Calculations with PBEsol in the unnamed code tell us at which biaxial strain in the (010) plane the mean nearest-neighbour distance of Mo5B6 (Cmmm) equals 2.047 Å within 0.001 Å. Only the settings 0, +1, +2 and +3 % are available for a run, and the search stays within them.

A first run at 0 % returns 2.039 Å.

So far the value is too low. We know that stretching a crystal usually moves its atoms apart. This points to +1 % as the next setting, and it yields 2.047 Å. The result falls within the tolerance, which completes the search.